Calculations with PBE in Quantum ESPRESSO 7.5 serve to find the pressure at which the lattice parameter c of CaMgC2O6 (R-3) equals 15.809 Å within 0.050 Å. Calculations are available only at 0, 4, 8 and 12 GPa.

Starting at 8 GPa, the result is 15.456 Å.

The result is too low, and because pressure usually shortens the lattice parameters, the search moves to 4 GPa, where the value is 15.808 Å.

The search thus ends after two runs, the target of 15.809 Å being met within the tolerance.